Using PBE in VASP, we calculate the density of 15 crystals that contain rhodium one by one until one reaches 10.1 g/cm³, within 0.4 g/cm³. Before the search begins, the mean atomic mass is already available for every candidate, as shown below.

| candidate | mean atomic mass (u) |
|---|---|
| NbAl8CuRh2 (Cmmm) | 48 |
| RhIr (P4/mmm) | 148 |
| Co2Rh (C2/m) | 74 |
| Al2CuRh (Heusler) | 55 |
| Al3Rh (P4/mmm) | 46 |
| CuRh (NiAs type) | 83 |
| CoRh2O4 (spinel) | 47 |
| LiPtRhBi (F-43m) | 128 |
| Al3NiPtRh (P4mm) | 73 |
| Cr6RhRuN2 (P4/mmm) | 54 |
| LaRh2Si2 (I4/mmm) | 80 |
| CuRh2 (I4/mcm) | 90 |
| Rh3Re (P6_3/mmc) | 124 |
| Al2RhIr (P4/mmm) | 87 |
| Ti2AlRh (P4/mmm) | 56 |

Within crystals that contain rhodium, the density has mostly been higher where the mean atomic mass is higher, according to earlier results. This rule, limited to crystals that contain rhodium, steers the choice of candidates.

The first candidate is NbAl8CuRh2, with a density of 4.4 g/cm³. Since the result lies below the target, we turn to a crystal with a higher mean atomic mass. This is CuRh2, at 90 u, and it gives 10.7 g/cm³. A linear estimate from the last two results places the target near a mean atomic mass of 86 u. The closest remaining candidate is Al2RhIr, at 87 u. It gives 10.6 g/cm³. Since the result lies above the target, we turn to a crystal with a lower mean atomic mass. This is CuRh, at 83 u, and it gives 10.4 g/cm³. With this result the search is complete, and this is the crystal that was looked for.